Picking a crystal by its formation energy from crystals that contain magnesium

We look for a formation energy of −1.716 eV/atom, within 0.090 eV/atom, among 9 crystals that contain magnesium, calculating one candidate at a time with MACE-MPA-0 in MACE.

The table below lists the mean nearest-neighbour distance of every candidate, taken from earlier calculations.

```
candidate          mean nearest-neighbour distance (Å)
Mg3Cu4O7 (R3m)                                    1.97
MgZnAl3GaO8 (R3m)                                 1.95
Mg2ZnCdSe4 (Cm)                                   2.56
MgGa6Co6 (P6/mmm)                                 2.49
Mg4CuO5 (R-3m)                                    2.13
MgAl4CdS8 (F-43m)                                 2.44
Mg3Cd3SeS5 (P31m)                                 2.52
Mg6ZnSe7 (R-3m)                                   2.73
SrCa3Mg8 (P3m1)                                   3.29
```

We can use a trend from earlier results: in crystals that contain magnesium, a larger mean nearest-neighbour distance usually comes with a higher formation energy.

The first candidate is Mg3Cd3SeS5, with a formation energy of −1.016 eV/atom. To come down, we choose Mg4CuO5, whose mean nearest-neighbour distance is smaller, at 2.13 Å. Its result is −2.348 eV/atom. A linear estimate from the last two results points to a mean nearest-neighbour distance near 2.32 Å. The closest remaining candidate is MgAl4CdS8, at 2.44 Å, which gives −1.069 eV/atom. The search ends here without a match. From the results so far and the search rule, the crystal we want should have a mean nearest-neighbour distance between 2.13 Å and 2.44 Å, but none of the untried candidates falls in that range. The closest result was that of Mg4CuO5, at −2.348 eV/atom.